**Crystals with the antifluorite structure with a given Fermi velocity**

The search seeks, among 10 crystals with the antifluorite structure, one with a Fermi velocity of 11.3 ×10⁵ m/s to within 0.1 ×10⁵ m/s, calculating each candidate in turn with rSCAN in GPAW. The table lists the mean nearest-neighbour distance of each candidate as obtained in earlier calculations.

| candidate | mean nearest-neighbour distance (Å) |
|---|---|
| Al2Pd | 2.56 |
| Ga2Au | 2.64 |
| In2Au | 2.85 |
| Zn2Pt | 2.55 |
| Al2Pt | 2.56 |
| Cd2Pt | 2.76 |
| Rh2Bi | 2.68 |
| In2Pt | 2.77 |
| In2Pd | 2.77 |
| Al2Au | 2.61 |

Among crystals with the antifluorite structure, a larger mean nearest-neighbour distance has mostly gone with a higher Fermi velocity in earlier results. The choice of candidates follows this rule. The first calculation, of Al2Pd, yields 11.1 ×10⁵ m/s. Since the value is too low, Al2Au follows, with its larger mean nearest-neighbour distance of 2.61 Å. The result is 11.3 ×10⁵ m/s. This meets the target of 11.3 ×10⁵ m/s within the tolerance, so the crystal is the one looked for.